Calculations with PBE (SIESTA) are used to find the pressure that brings the density of Lu4PdGe8 (Pmm2) to 8.80 g/cm³, within 0.05 g/cm³. Calculations are available only at the following settings: 0, 2.5, 5 and 10 GPa.

The first run, at 2.5 GPa, gives 9.05 g/cm³.

The result so far is too high. Given that pressure raises the density, 0 GPa is chosen next and yields 8.79 g/cm³.

Result: 0 GPa, giving 8.79 g/cm³ (target 8.80 g/cm³). Total: two runs.